The question is at which biaxial strain in the (001) plane the volume per atom of ThTc2Si2 (I4/mmm) reaches 17.891 Å³, within 0.020 Å³. I answered it with r2SCAN calculations in the unnamed plane-wave code. The choice is limited to -1.6, -0.8, 0, +0.8 and +1.6 %, so any answer has to be one of those.

I started at 0 %, which gives 17.790 Å³. At this point the result is too low. The physics helps here: stretching a crystal usually gives it more volume. So +0.8 % is the sensible next step, and it returns 17.887 Å³. The result is within the tolerance around the target, which ends the search after two runs.